**Dependence of the density of Te (Pm-3m) on pressure**

The aim was to find the pressure that brings the density of Te (Pm-3m) to 7.02 g/cm³, within 0.02 g/cm³. The calculations used LDA in Quantum ESPRESSO 7.5. Only the settings 0, 1, 2 and 4 GPa can be computed.

The first run, at 4 GPa, gave 7.30 g/cm³.

So far the result is too high. It is known that pressure raises the density. The search therefore moves to 2 GPa. There the value is 7.11 g/cm³.

A linear estimate from the last two runs places the target near 1.1 GPa. We used the nearest available setting, 1 GPa, and obtained 7.01 g/cm³.

This lies within the tolerance of the target value. No further runs are needed.